Aim: find the pressure at which HfO2 (Pca2_1) has a lattice parameter b of 4.9898 Å, within 0.0030 Å. Calculations with MACE-MPA-0 in MACE 0.3.16. Runs can be set up at 0, 2.5, 5, 7.5 and 10 GPa. Intermediate settings are not possible.

First run at 7.5 GPa: 5.0040 Å. Current value: too high. Since pressure usually shortens the lattice parameters, the next setting is 10 GPa. Result: 4.9883 Å. That meets the target 4.9898 Å within tolerance. Search stopped after two runs. By interpolation between the runs, the exact value 4.9898 Å corresponds to about 9.76 GPa.